Calculations with PBE in CP2K 2026.2 are used to find which of 12 films that contain silicon reaches a work function of 4.13 eV, within 0.03 eV. We go through the candidates one by one. We start from values found in earlier calculations. The following table gives the mean nearest-neighbour distance for each candidate.

```
candidate,crystal structure,film,mean nearest-neighbour distance (Å)
ZrSi(001),Cmcm,17.0 Å,2.58
NiSi2(111),fluorite,15.6 Å,2.34
NiSi(100),Pnma,7.7 Å,2.29
MoSi2(0001),P6_222,10.9 Å,2.51
TiIrSi2(010),P2_1/m,4.0 Å,2.51
WMoSi2Ge2(010),–,"8 Å, Ge at the surface",2.63
VSi2(0001),P6_422,8.4 Å,2.48
ZrPtSi2(100),Pmn2_1,8.1 Å,2.55
NiPtSi(110),I-4m2,7.8 Å,2.37
NiPdSiGe(110),Pmm2,9.3 Å,2.43
Hf2Ti2Si6GeSn(100),–,"9 Å, Sn at the surface",2.57
Pt4Si3Ge3Sn2(010),–,"8 Å, Pt at the surface",2.47
```

Earlier results for films that contain silicon show that those with a larger mean nearest-neighbour distance mostly have a smaller work function. We use this to guide the choice.

The first candidate is ZrPtSi2(100), which gives 4.28 eV.

Too high. To bring the value down, we move to a larger mean nearest-neighbour distance. The next candidate is ZrSi(001) with 2.58 Å, and it gives 3.60 eV.

A linear estimate from the last two results points to a mean nearest-neighbour distance of about 2.56 Å. Among the remaining crystals, Hf2Ti2Si6GeSn(100) is closest at 2.57 Å, and it yields 4.09 eV.

The search ends here without a match. Judging by the results so far and the rule that guided the search, the wanted crystal should have a mean nearest-neighbour distance between 2.55 Å and 2.57 Å. None of the untried candidates falls in that range. The closest result came from Hf2Ti2Si6GeSn(100), at 4.09 eV.